LDA calculations in GPAW are used to identify, among 12 crystals that contain magnesium, a crystal whose minimum direct gap equals 1.214 eV within 0.080 eV. One candidate is calculated at a time. All calculations were carried out on structures previously relaxed with PBEsol. The mean atomic mass of each candidate, known beforehand, is listed below.

\begin{tabular}{lrr}
\hline
candidate & structure & mean atomic mass (u) \\
\hline
MgZrO3 & I4/mcm & 32.71 \\
Mg2ZnCdSe4 & Pm & 67.79 \\
MgSc2S4 & spinel & 34.64 \\
MgZnO2 & Pmmn & 30.42 \\
MgZnO2 & R3m & 30.42 \\
Mg3CdO4 & Amm2 & 31.17 \\
MgAgBO3 & P6\_3/mmc & 31.83 \\
Rb2BaMgP2O8 & P-3m1 & 37.32 \\
MgBeCd2Se4 & Pmm2 & 71.75 \\
Mg4CI4 & I4/mmm & 68.54 \\
KLiMgTe2 & I-4m2 & 65.11 \\
MgZn2Pb3Te6 & P3m1 & 128.52 \\
\hline
\end{tabular}

In previous results for crystals that contain magnesium, the mean atomic mass and the minimum direct gap tend to move in opposite directions, so a higher mean atomic mass is taken to indicate a smaller minimum direct gap when candidates are selected.

1. Calculation of the first candidate, KLiMgTe2, gives 2.098 eV.
2. As the result is too high, MgBeCd2Se4 is calculated next, its mean atomic mass of 71.75 u being higher. It yields 1.263 eV.

With this value, the target of 1.214 eV is reached, and this crystal was taken as the answer after two runs.